# The longitudinal speed of sound across crystals that contain oxygen: a search for one value

Using SevenNet-0 in SevenNet, we calculate the longitudinal speed of sound of 14 crystals that contain oxygen one at a time until one reaches 4.047 km/s, within 0.200 km/s. For each candidate, the table gives the known mean atomic mass.

\begin{tabular}{lrr}
\hline
candidate & structure & mean atomic mass (u) \\
\hline
YAlO3 & Imma & 32.8 \\
MgTiO3 & C2/c & 24.0 \\
Lu3Si5N9O & Pbcm & 44.9 \\
Al3InO6 & R3 & 29.2 \\
Hf3WO8 & P1 & 70.6 \\
ScAlO3 & R-3 & 24.0 \\
TaNbO4 & P2\_1/c & 56.3 \\
TiMnO3 & R-3 & 30.2 \\
PrYO2F2 & R3m & 50.0 \\
Bi4AsIO4 & C2/m & 110.2 \\
KLiTa2O6 & Cmmm & 50.4 \\
Ca3InO & Pm-3m & 50.2 \\
Sr4As2O & I4/mmm & 73.8 \\
Mg2Ti3GaO8 & R-3m & 27.9 \\
\hline
\end{tabular}

Earlier results for crystals that contain oxygen show that those with a higher mean atomic mass mostly have a lower longitudinal speed of sound. We use this to guide the choice.

1. For ScAlO3, our first candidate, the longitudinal speed of sound is 9.022 km/s.
2. Since the value lies above the target, we move to a higher mean atomic mass and take Bi4AsIO4, at 110.2 u. It yields 2.896 km/s.
3. The value is too low. Next comes Sr4As2O, whose mean atomic mass of 73.8 u is lower, and it gives 3.908 km/s.

That value matches the target, 4.047 km/s, and the search ends after three runs.